Tuning the in-plane stress of Si2GeSn (R3m) by biaxial strain in the (10-10) plane

Calculations with PET-MAD-S 1.6 in UPET are used to find the biaxial strain in the (10-10) plane that brings the in-plane stress of Si2GeSn (R3m) to 1.824 GPa, within 0.400 GPa. Calculations can be done at -3, -1.5, +1.5 and +3 % and at no other setting.

Starting at +3 %, the result is 3.906 GPa. It is known that more stretching needs more tensile stress. With the current value too high, the search continues at −1.5 %, which yields −1.992 GPa. A linear estimate from the last two runs puts the target at about +1.4 %. The nearest available setting, +1.5 %, gives 2.078 GPa. This agrees with 1.824 GPa to within the tolerance, and the search is complete.